Candidates among crystals that contain hafnium with a prescribed density of states near the Fermi level

Calculations with r2SCAN+rVV10 in VASP 6.6.1, performed for one candidate at a time, were used to find which of 9 crystals that contain hafnium has a density of states near the Fermi level of 0.28 states/eV per atom, within 0.02 states/eV per atom. For the geometries, we relied on an earlier relaxation with LDA.

Known values of the mean atomic mass for all candidates are given in the following table.

```
candidate,mean atomic mass (u)
HfTiSiGe (Pm),81.77
HfTiW2Si4 (Pmm2),88.30
HfNbCN (R3m),74.35
Hf4W3 (Imm2),180.78
Hf3V2CN4 (R-3m),70.54
HfTiN2 (P4/mmm),63.59
HfTa2Fe (P4/mmm),149.06
Hf2NbCr2N5 (R3m),62.39
Hf2Cu (I4/mmm),140.18
```

Among crystals that contain hafnium, a higher mean atomic mass has mostly gone with a higher density of states near the Fermi level in earlier results. The search was guided by this relation.

With HfTa2Fe as the first candidate, the density of states near the Fermi level is 0.75 states/eV per atom.

Next, Hf2NbCr2N5 was chosen for its lower mean atomic mass of 62.39 u, since the previous value was too high. It yields 0.29 states/eV per atom.

Since its value matches the target of 0.28 states/eV per atom within the tolerance, this crystal is the one that was looked for.